I searched 10 crystals that contain zinc for one with an effective hole mass of 0.200 mₑ, allowing 0.020 mₑ either way. The effective hole mass of each candidate came from a separate PBE+D3 calculation in VASP 6.6.1. From earlier calculations, the band gap of each candidate is already known:

```
candidate  structure  band gap (eV)
ZnCd3S4        P-43m           1.30
ZnGeN2          R-3m           0.76
ZnS           P6_3mc           2.18
ZnCd3Se4       P-43m           0.70
MgZn2CdO4       Amm2           0.76
ZnBe3SeS3        R3m           1.50
Mg4ZnO5         Immm           3.25
MgZnTe2         P3m1           1.44
ZnCd3Te4       P-43m           0.79
ZnSiN2          R-3m           2.27
```

The choice is guided by earlier results for crystals that contain zinc: in those, a larger band gap mostly came with a larger effective hole mass. The first candidate is ZnBe3SeS3, and its effective hole mass comes out at 0.442 mₑ. The result is above the target. I therefore moved to a crystal with a smaller band gap, namely ZnCd3S4 (1.30 eV), which gives 0.328 mₑ. The last two results, joined by a straight line, reach the target at a band gap near 1.08 eV. ZnCd3Te4 is the nearest remaining candidate, at 0.79 eV, and comes out at 0.161 mₑ. So the search ends here with no hit. It is worth seeing how that conclusion is reached. The results and the guiding rule together say the wanted crystal should have a band gap between 0.79 eV and 1.30 eV, and when I checked the candidates we had not run yet, none of them fell between those values. The closest result was ZnCd3Te4's, at 0.161 mₑ.